Searching crystals that contain indium for a chosen longitudinal speed of sound

We search 14 crystals that contain indium for one with a longitudinal speed of sound of 4.08 km/s, within 0.10 km/s. One candidate at a time is calculated with MACE-MPA-0 in MACE.

The table below lists the volume per atom for each candidate. These values come from earlier calculations.

| candidate | structure | volume per atom (Å³) |
|---|---|---|
| Cr4InCuS8 | F-43m | 18.613 |
| Y2InN3 | Pmmm | 14.289 |
| YSc2InN4 | P2/m | 12.621 |
| Li3AlGaInO6 | Cm | 9.673 |
| AlInS3 | R-3c | 19.691 |
| Al2GaInS6 | R3 | 19.168 |
| AlIn2N3 | P-3m1 | 11.486 |
| GaIn5Sb3As3 | Cm | 31.881 |
| GaInSbAs | R3m | 30.179 |
| GaInAg2S4 | I-42m | 23.693 |
| LuInO3 | P3m1 | 12.785 |
| In4Te2SeS | Pm | 31.342 |
| GaIn5As3N3 | Cm | 21.041 |
| GaInAs2 | P-4m2 | 26.681 |

To decide which candidate to try, we use what is known about crystals that contain indium. Earlier results show that those with a larger volume per atom mostly have a lower longitudinal speed of sound.

We start with Al2GaInS6, which gives 5.81 km/s. To lower the result, we choose a larger volume per atom. The candidate GaInAs2 (26.681 Å³) gives 4.13 km/s. So the answer is GaInAs2, with 4.13 km/s, found after two runs.